Which of 9 films with (11-20) faces has an ionisation energy of 5.307 eV, within 0.060 eV? The ionisation energy is calculated with r2SCAN+D3(BJ)-ATM in the unnamed plane-wave code, one candidate at a time. The crystal structures had been relaxed beforehand with a different method, PBE. From earlier calculations, the candidates have the following values of band gap.

| candidate | crystal structure | film | band gap (eV) |
|---|---|---|---|
| CsKPtBr3Cl3(11-20) | R3m | 3.7 Å | 2.3 |
| Ga5As4P(11-20) | R3m | 8.1 Å | 1.4 |
| ZnHg2SeS2(11-20) | P3m1 | 6.2 Å | 1.4 |
| Zn2Hg3Te3Se2(11-20) | R3m | 8.9 Å | 1.2 |
| AlInAs2(11-20) | R3m | 8.4 Å | 1.6 |
| Ge3Sn(11-20) | R3m | 8.5 Å, H-capped | 0.9 |
| MgZn3Se2S2(11-20) | P3m1 | 8.0 Å | 2.8 |
| Al2Ga3AsP4(11-20) | R3m | 7.9 Å | 1.6 |
| AlIn4Sb3N2(11-20) | R3m | 8.3 Å | 0.2 |

The choice is guided by earlier results for films with (11-20) faces: in these, a larger band gap mostly accompanies a higher ionisation energy. Starting with MgZn3Se2S2(11-20), the result is 6.265 eV. The result exceeds the target, so the search turns to a smaller band gap. With AlInAs2(11-20), whose band gap is 1.6 eV, the value is 5.437 eV. The value lies above the target. The next candidate has a smaller band gap: Ga5As4P(11-20), at 1.4 eV, which gives 5.296 eV. With the target at 5.307 eV, this result is close enough, and the search concludes with this crystal.